For Ti6Nb2Si7Ge (Pmmm), I look for the pressure that brings the lattice parameter a to 3.5645 Å, with a tolerance of 0.0020 Å. Each run is a PET-MAD-S 1.6 calculation in UPET. I can only run the calculation at the following settings: 0, 2, 4 and 6 GPa.

The first run, at 0 GPa, gives 3.5793 Å.

My result is too high at this point. Since pressure usually shortens the lattice parameters, the next setting should be 2 GPa. It gives 3.5643 Å.

This result lies within the tolerance of the target value, so no further run is needed.

If I interpolate between the runs, the value of exactly 3.5645 Å lies at about 1.97 GPa.